What biaxial strain in the (0001) plane gives Co5Ni4Pd (P3m1) the wanted volume per atom

Question: at which biaxial strain in the (0001) plane does the volume per atom of Co5Ni4Pd (P3m1) reach 10.799 Å³, within 0.020 Å³? I answer it with PBEsol calculations in VASP 6.6.1. The settings available to me are -2.25, -1.5, -0.75 and 0 %, and no others.

First run at 0 %: 10.898 Å³. The last result is too high, and stretching a crystal usually gives it more volume. I therefore chose -1.5 % as the next setting. Result: 10.678 Å³. A straight line through the last two runs reaches the target at about -0.68 %. The nearest available setting is -0.75 %, which gives 10.787 Å³. Close enough to 10.799 Å³. I stop the search after three runs.